The question was which of these 8 films that contain copper has an ionisation energy of 4.9 eV, give or take 0.1 eV. I ran the candidates one by one with LDA in GPAW 26.7.0. Here is the mean nearest-neighbour distance of each candidate from earlier calculations.

```
candidate       crystal structure                     film  mean nearest-neighbour distance (Å)
Cu3AgO2(110)                 Cmce                    8.7 Å                                 1.88
InCuTe2(110)                I-42d                    8.7 Å                                 2.54
GaCuSe2(110)                I-42d                    5.9 Å                                 2.34
CuAgF4(001)                P2_1/c                    5.3 Å                                 1.87
CuPN2(110)                  I-42d                    9.3 Å                                 1.71
CsCuGeCl6(111)                  –  11 Å, Cu at the surface                                 2.31
BaCuTeF(100)               P4/nmm                    6.5 Å                                 2.52
GaCu2BSe4(100)                I-4                   10.7 Å                                 2.15
```

Earlier results help here. For films that contain copper, those with a larger mean nearest-neighbour distance mostly show a lower ionisation energy. So the mean nearest-neighbour distance guides the search.

The first run was for CsCuGeCl6(111). It gave an ionisation energy of 6.9 eV. The result was above the target. So I went to a larger mean nearest-neighbour distance and chose InCuTe2(110) (2.54 Å). That gave 4.9 eV. That matches 4.9 eV within the tolerance. This is the one. It took two runs.